Minimum direct gap of NaAgH2F4 (C2/m) as a function of thickness of a film with (010) faces

I wanted to know at which thickness of a film with (010) faces the minimum direct gap of NaAgH2F4 (C2/m) reaches 3.203 eV, within 0.030 eV. I answered this with calculations using PBEsol in GPAW. Calculations are possible at 3.5, 5.3, 7 and 8.8 Å only, and at no other setting.

I started at 8.8 Å, which gives 2.668 eV.

At the extreme setting used first, the result was too low. I therefore turned to the remaining side and ran 7 Å, which gives 2.766 eV.

That was the right direction, but not far enough. The next run, at 5.3 Å, gives 2.852 eV.

The change went the right way but fell short. Going further, to 3.5 Å, gives 3.193 eV.

The result meets the target of 3.203 eV within the tolerance, so the search ends after four runs.